A search among crystals of four elements for a given Young's modulus

It is asked which of 13 crystals of four elements has a Young's modulus of 293.3 GPa, within 20.0 GPa. The Young's modulus is calculated with PET-MAD-S 1.6 in UPET for one candidate at a time. Values of the volume per atom are available from earlier calculations for all candidates and are summarised in the following table.

| candidate | volume per atom (Å³) |
|---|---|
| Cs2Cd2Br3Cl3 (R-3m) | 31.41 |
| CaMg2AsN (C2/m) | 21.34 |
| GaInAsN (Cm) | 18.98 |
| Sr4NbAlO8 (C2/m) | 13.66 |
| ZnCd2Br4F2 (I4/mmm) | 29.82 |
| ZnBe3Hg2Te6 (P3m1) | 27.72 |
| Y2ScZn8In (Pmm2) | 18.53 |
| Nb2VCN2 (P3m1) | 10.36 |
| Y6ScInN8 (P2/m) | 14.03 |
| Cs2CdPbCl6 (Fm-3m) | 32.56 |
| Al3Ga2InSb6 (Cm) | 30.17 |
| WGe2SnO8 (Cmm2) | 10.61 |
| HfWCN (Pmn2_1) | 11.25 |

Earlier results for crystals of four elements show that those with a larger volume per atom mostly have a lower Young's modulus. This is used to guide the choice of candidates.

As the first candidate, Cs2Cd2Br3Cl3 is taken. Its Young's modulus comes out as 39.6 GPa. To raise the result, a crystal with a smaller volume per atom is required, and Y2ScZn8In, with 18.53 Å³, is selected. It gives 99.0 GPa. This result is too low, so a crystal with a smaller volume per atom is taken next: Nb2VCN2, with a volume per atom of 10.36 Å³. It gives 467.5 GPa. If the last two results are joined by a straight line, the target corresponds to a volume per atom of about 14.22 Å³. Among the remaining crystals, Y6ScInN8, at 14.03 Å³, lies nearest. It yields 266.7 GPa. A straight line through the last two results places the target at a volume per atom of about 13.54 Å³. Of the candidates left, Sr4NbAlO8 comes nearest, with 13.66 Å³, and it gives 194.3 GPa. Against the expectation from the rule of thumb, the value for Sr4NbAlO8 lies further from the target. It follows that the volume per atom is not all that matters, and further candidates are examined. Since the value falls short of the target, a candidate with a smaller volume per atom is chosen, namely WGe2SnO8 (10.61 Å³). The calculation yields 284.8 GPa. This crystal meets the target of 293.3 GPa within the tolerance and is thus the one that was sought. The search required six runs.